The task is to find the pressure at which NiSi (Pnma) has a lattice parameter b of 3.338 Å, to within 0.001 Å. Each run uses SevenNet-l3i5 in SevenNet 0.13.0. Runs can only be done at 0, 1.5, 3, 4.5 and 6 GPa. Nothing in between is available.

The first run, at 0 GPa, gives 3.357 Å. The value so far is too high. Since pressure usually shortens the lattice parameters, the next run moves to 3 GPa, which gives 3.346 Å. From a linear estimate through the last two points, the target lies near 5.2 GPa. The closest available setting, 4.5 GPa, yields 3.342 Å. The linear estimate from the last two runs puts the target near 6.0 GPa. We run at 6 GPa, the closest setting, and obtain 3.338 Å. That is close enough to the target of 3.338 Å, so the search stops here after four runs.